# Screening of crystals that contain lithium for a target maximum zone-centre phonon frequency without LO shift

One of 13 crystals that contain lithium is to be identified whose maximum zone-centre phonon frequency without LO shift comes to 811.54 cm⁻¹, within 20.00 cm⁻¹. The candidates are calculated in turn with PBEsol in VASP 6.6.1.

The following table lists the candidates together with their mean nearest-neighbour distance, taken from earlier calculations.

```json
[
  {"candidate": "LiZnF3", "structure": "Pnma", "mean nearest-neighbour distance (Å)": 1.9487},
  {"candidate": "LiHg3O2", "structure": "R-3m", "mean nearest-neighbour distance (Å)": 2.0387},
  {"candidate": "Li2TlSb", "structure": "Heusler", "mean nearest-neighbour distance (Å)": 3.0080},
  {"candidate": "LiInC12", "structure": "P6/mmm", "mean nearest-neighbour distance (Å)": 1.6350},
  {"candidate": "BaLiTiNbO6", "structure": "F-43m", "mean nearest-neighbour distance (Å)": 2.1304},
  {"candidate": "Li3NbO4", "structure": "I-42m", "mean nearest-neighbour distance (Å)": 1.8990},
  {"candidate": "LiSiBSe4", "structure": "I-4", "mean nearest-neighbour distance (Å)": 2.1671},
  {"candidate": "LiPF6", "structure": "R-3", "mean nearest-neighbour distance (Å)": 1.6769},
  {"candidate": "LiAsF6", "structure": "R-3", "mean nearest-neighbour distance (Å)": 1.7933},
  {"candidate": "Li4PbSe2I2", "structure": "P4/mmm", "mean nearest-neighbour distance (Å)": 2.6600},
  {"candidate": "LiPt5", "structure": "P6/mmm", "mean nearest-neighbour distance (Å)": 2.6943},
  {"candidate": "Li2TaAsO6", "structure": "R-3", "mean nearest-neighbour distance (Å)": 1.8793},
  {"candidate": "LiAgGeN2", "structure": "P-4m2", "mean nearest-neighbour distance (Å)": 2.0157}
]
```

The selection relies on a trend found earlier for crystals that contain lithium: a larger mean nearest-neighbour distance mostly accompanies a lower maximum zone-centre phonon frequency without LO shift.

The first candidate is LiPt5, whose maximum zone-centre phonon frequency without LO shift comes out as 253.08 cm⁻¹.

The result falls short of the target. The next candidate is therefore LiZnF3, whose mean nearest-neighbour distance is smaller at 1.9487 Å. Its result is 500.07 cm⁻¹.

Too low a result calls for a smaller mean nearest-neighbour distance. The candidate LiInC12, at 1.6350 Å, gives 1428.17 cm⁻¹.

A linear estimate from the last two results puts the target near a mean nearest-neighbour distance of 1.8434 Å. The closest remaining candidate is Li2TaAsO6, with 1.8793 Å, which yields 870.04 cm⁻¹.

By a linear estimate, the target corresponds to a mean nearest-neighbour distance of about 1.9049 Å. The candidate nearest to this, Li3NbO4 at 1.8990 Å, yields 807.31 cm⁻¹.

This crystal is therefore the one sought, and the search ends.